### Target electron affinity: a search among films that contain chlorine

This workflow searches 11 films that contain chlorine for an electron affinity of 4.186 eV, accepting results within 0.100 eV. Each candidate is calculated in turn with PBE+D3(BJ) in GPAW. The crystal structures were relaxed beforehand with PBEsol. The band gap of each candidate is known from earlier calculations and is listed below.

```
candidate         crystal structure                    film  band gap (eV)
Sb2PClO(100)                 P4/nmm                   3.9 Å            0.8
Li2HCl(10-10)                  R-3m                   6.7 Å            3.2
K2BrCl(11-20)                  R-3m                   9.0 Å            4.1
RbKCl2(11-20)                  R-3m                  11.3 Å            4.3
Mg3H2Cl2F2(100)                   –   7 Å, F at the surface            4.7
Cd2AsCl(11-20)                  R3m                   6.6 Å            1.3
Ca2BrCl3(11-20)               P-6m2                   7.1 Å            4.1
CsCl(110)                 CsCl type                  11.5 Å            4.5
Mg3H2Br2Cl2(100)                  –  7 Å, Br at the surface            4.1
Mg3H2Cl4(100)                     –  7 Å, Cl at the surface            4.5
Cu2BrCl(010)                 Pmc2_1                  19.8 Å            0.9
```

For films that contain chlorine, earlier calculations indicate that a smaller electron affinity mostly accompanies a larger band gap. The candidates are ranked accordingly.

The calculation for Cd2AsCl(11-20), the first candidate, yields an electron affinity of 3.987 eV. Too low. The next choice is Cu2BrCl(010), whose band gap of 0.9 eV is smaller, and it yields 4.137 eV. With this result inside the tolerance, the crystal sought has been found.